Here we search for the biaxial strain in the (001) plane that gives LaRh2As2 (P4/nmm) a strain normal to the plane of 1.8 %, with a tolerance of 0.2 %, by running r2SCAN calculations in VASP 6.6.1. Runs are available at -1.5, -0.75, +0.75 and +1.5 % and at no other settings.

We start at +1.5 % and get -1.7 %. The result is too low, and a crystal that is stretched in a plane usually gets thinner across it. Following that, we choose +0.75 % for the next run and obtain -0.8 %.

A linear estimate from the last two runs points to about -1.42 %. The nearest setting available is -1.5 %, and there the result is 1.7 %. That is within the tolerance, and no further runs are needed.

For reference, here are all the runs from this section, in the order they were carried out.

| strain (%) | normal strain (%) |
|---|---|
| 1.5 | -1.7 |
| 0.75 | -0.8 |
| -1.5 | 1.7 |